Si3Ge4Sn (Amm2): determination of the share of Ge replaced by C that yields a target volume per atom

It is to be determined at which share of Ge replaced by C the volume per atom of Si3Ge4Sn (Amm2) reaches 13.0 Å³, within 0.5 Å³. This is answered by calculations with MACE-MPA-0 in MACE. Only the settings 0, 62.5, 87.5 and 100 % are available for runs.

The initial setting is 100 %, for which the calculation gives 11.9 Å³. The first run was made at the extreme setting of the range, and the value obtained there was too low. Only settings on one side remain, so 87.5 % is run next. It gives 13.2 Å³. The search therefore ends, the target of 13.0 Å³ having been reached within the tolerance after two runs.